### Finding the biaxial strain in the (0001) plane that gives Hf7V (P-6m2) a target volume per atom

The question addressed here is what biaxial strain in the (0001) plane gives Hf7V (P-6m2) a volume per atom of 20.205 Å³, to within 0.050 Å³. Each step is a calculation with PET-OMAD-S, carried out in UPET 0.3.1. The available settings are limited to -2, -1, 0, +1 and +2 %.

The search begins at 0 %, which yields 20.679 Å³. It is known that stretching a crystal usually gives it more volume. As the value at this point was too high, -1 % was chosen next and returned 20.444 Å³. From a linear estimate the target should lie at roughly -2.0 %. The run is made at -2 %, the closest available setting, and returns 20.234 Å³. The value is accepted, being within the tolerance, and the search ends.